Tuning the density of Si4SnC5 (R3m) by strain along [0001] under uniaxial stress

Target: a density of 4.19 g/cm³ for Si4SnC5 (R3m), within 0.01 g/cm³. The setting varied is strain along [0001] under uniaxial stress, and the density is calculated with GFN1-xTB using tblite 0.8.0. Runs are available only at -1.6, -0.8, 0, +0.8 and +1.6 %.

The first run, at 0 %, gives 4.15 g/cm³. The value so far is too low. Since stretching a crystal usually lowers its density, the next run moves to -1.6 %, which gives 4.19 g/cm³. That is within tolerance of the target, so the search stops here.